Finding the pressure at which Li2TaPO6 (P4/m) reaches a given minimum direct gap

Which pressure gives Li2TaPO6 (P4/m) a minimum direct gap of 4.959 eV, within 0.010 eV? Runs with GLLB-SC in GPAW settle the question. The geometries used here had been relaxed with PBE. Calculations are available only at the following settings: 0, 2, 4 and 8 GPa.

The search begins at 0 GPa, with a result of 4.901 eV. A value that is too low at an extreme setting leaves one direction open. The search moves to 4 GPa, which gives 5.022 eV.

A straight line through the two latest runs gives about 1.9 GPa. Rounded to the nearest setting, 2 GPa, the run yields 4.962 eV. The result meets the target of 4.959 eV within the tolerance, so no further run is needed. The search took three runs.

All runs, in the order performed, are collected in the table below.

```
pressure (GPa)  minimum direct gap (eV)
0                                 4.901
4                                 5.022
2                                 4.962
```